### Finding the pressure that gives Li4NbO4 (I4/m) the wanted lattice parameter c

For Li4NbO4 (I4/m), we search for the pressure that gives a lattice parameter c of 3.21 Å, with a tolerance of 0.01 Å. The calculations use PBEsol in SIESTA. The available settings are 0, 4, 8, 12 and 16 GPa. Nothing in between can be computed.

Starting at 0 GPa, we obtain 3.26 Å.
A value that is too high has to be corrected, and because pressure usually shortens the lattice parameters, the correction means going to 8 GPa. That run gives 3.17 Å.
The linear estimate from the last two runs is about 4.4 GPa. At 4 GPa, the nearest available setting, we get 3.21 Å.
That is close enough to 3.21 Å, and the search ends after three runs.